### Films that contain sulfur: identification of a crystal with a specified electron affinity

Among 12 films that contain sulfur, a crystal with an electron affinity of 3.141 eV, within 0.090 eV, was sought. The electron affinity was calculated for one candidate at a time with PBE in VASP. Prior to these calculations, the crystal structures were relaxed with LDA. The table below lists the band gap of each candidate as known from earlier calculations.

| candidate | crystal structure | film | band gap (eV) |
|---|---|---|---|
| Ge5Te4S(010) | Cm | 6.1 Å | 0.4 |
| MgSnTeS(11-20) | R3m | 18.3 Å | 0.5 |
| AgGaS2(110) | I-42d | 7.9 Å | 1.8 |
| MgZn2S3(010) | Cm | 11.5 Å | 2.8 |
| NaAlSeS(11-20) | R3m | 16.2 Å | 1.9 |
| CdHgSeS(11-20) | P3m1 | 4.2 Å | 1.9 |
| Ti3S2O4(001) | – | 9 Å, S at the surface | 0.5 |
| Ga2S3(110) | Imm2 | 13.7 Å | 2.4 |
| Zn2GeS4(101) | I-42m | 14.0 Å | 2.6 |
| MgSnSeS(11-20) | R3m | 7.8 Å | 1.3 |
| Li2Bi2Se3S(100) | Imm2 | 14.0 Å | 0.8 |
| BeGaAgS3(100) | P-1 | 14.6 Å | 0.9 |

For films that contain sulfur, earlier results indicate that the electron affinity tends to be smaller when the band gap is larger. This was used to select the next candidate. First, AgGaS2(110) was calculated. The result is 4.105 eV. The result is too high. The next candidate, MgZn2S3(010), has a larger band gap (2.8 eV) and gives 3.168 eV. With this result within the tolerance, the search is complete. It required two runs.